Selecting from crystals of space group Pm a crystal of given refractive index

Which of 11 crystals of space group Pm has a refractive index of 2.22, within 0.03? Calculations with PBEsol in the unnamed plane-wave code answer this, one candidate at a time.

As a starting point, the following table lists the band gap for each candidate, as known from earlier calculations.

| candidate | band gap (eV) |
|---|---|
| Y2Au2SO3 | 1.97 |
| Al4As3P | 1.56 |
| AlGaInB5N8 | 2.55 |
| Al5In3N8 | 1.59 |
| Cs3RbPb4Br12 | 2.73 |
| CsRb3Pb4Br12 | 2.70 |
| Ba4Cl3F5 | 5.64 |
| Si5GeN8 | 3.99 |
| Y7ScO12 | 2.68 |
| K2Ag4IBrCl4 | 1.94 |
| ScAlB2N4 | 2.12 |

Earlier results for crystals of space group Pm show that those with a larger band gap mostly have a lower refractive index. This guides the choice among the candidates.

Taking AlGaInB5N8 as the first candidate, we obtain a refractive index of 2.36.

This is too high, so a crystal with a larger band gap comes next: Cs3RbPb4Br12, whose band gap is 2.73 eV. It gives 2.02.

Since the result falls short of the target, we turn to a smaller band gap and take Y7ScO12, with 2.68 eV, which gives 2.22.

This meets the target 2.22 within the tolerance, and the search among the crystals concludes after three runs.